This section searches 11 crystals that contain copper for one whose effective electron mass is 1.096 mₑ, within 0.030 mₑ. Each candidate is calculated in turn with LDA in GPAW 26.7.0. Structural relaxation had been done earlier, with PBE.

The table below collects the band gap of the candidates, as found in earlier calculations.

```
candidate     structure  band gap (eV)
ZrCuAgS3           Cmcm          0.454
Cu3TeS3Cl           R3m          0.506
NaLi2TiCuSe4      P-42m          1.472
KCuO             P4/mmm          0.382
ScCuS2            I-42d          1.098
NaCuO            P4/mmm          0.336
LiCuO              Cmme          1.150
NaLi2Cu3Cl6        P31m          0.786
TaCu3SeS3           R3m          1.729
NaLiTiCu2Se4      P-42m          1.159
LiZrCuS3           Cmcm          0.436
```

For crystals that contain copper, earlier results indicate that the band gap and the effective electron mass tend to rise together: a larger band gap mostly means a larger effective electron mass. The choice of candidates follows this.

NaLi2Cu3Cl6 is calculated first. Its effective electron mass is 0.305 mₑ.

With the value too low, a candidate with a larger band gap follows. TaCu3SeS3, whose band gap is 1.729 eV, gives 1.090 mₑ.

The crystal therefore meets the condition, and no further candidates need to be checked.